The question is at which pressure the minimum direct gap of BaO2 (Pnma) reaches 4.164 eV, within 0.008 eV. It is answered by r2SCAN calculations in the unnamed code. Runs may be carried out at 0, 1.5, 3 and 4.5 GPa, and at no other settings.

The search is started at 0 GPa, where 4.069 eV results.

Too low a value was returned by the first run, made at an extreme setting. This left settings on a single side, of which 3 GPa was taken next. It gave 4.169 eV. This result is accepted, as it falls within the tolerance of the target. The search required two runs.